# CdO (rock salt): lattice parameter a controlled by share of Cd replaced by Mg

We sought the share of Cd replaced by Mg at which the lattice parameter a of CdO (rock salt) reaches 4.621 Å within 0.020 Å, using PBEsol calculations in VASP. Calculations are available only at the following settings: 0, 25, 50, 75 and 100 %.

The first setting, 0 %, gives a value of 4.707 Å.

The first run used the extreme setting and returned a value that was too high. This left settings on a single side of it, of which 25 % was tried next. The result was 4.626 Å. This agrees with the target of 4.621 Å within the tolerance, and the search ends after two runs.